The biaxial strain in the (001) plane at which the mean nearest-neighbour distance of Si5Ge2Sn3 (Cm) reaches 2.458 Å, within 0.001 Å, is determined from calculations with PBEsol in VASP 6.6.1. The set of settings for which runs are possible is limited to 0, +1, +2 and +3 %.

The first calculation, at 0 %, gives 2.449 Å.

Because stretching a crystal usually moves its atoms apart, and the current value is too low, the search was moved to +2 %. There, 2.468 Å was obtained.

The straight line through the two latest values crosses the target at roughly +0.9 %. Accordingly, +1 % is chosen as the nearest available setting, and 2.458 Å is obtained.

The target of 2.458 Å is met at +1 %, where 2.458 Å is obtained.